Calculations with MACE-MPA-0 in MACE 0.3.16 are used to determine the biaxial strain in its plane at which the film height of Ga2FeS4 (single layer) equals 8.933 Å, within 0.005 Å. Runs can be performed at 0, +0.75, +1.5 and +2.25 %, and at no other setting.

Starting at +0.75 %, the calculation returns 9.024 Å. The value is too high. One run does not indicate the direction, so a second run follows at 0 %, giving 9.041 Å.

The step went the wrong way, so the search turns to +1.5 %, on the opposite side. The result is 8.981 Å. Linear estimation from the last two runs places the target near +2.70 %. The closest available setting, +2.25 %, gives 8.935 Å. The deviation from the target is within the tolerance. The search therefore ends.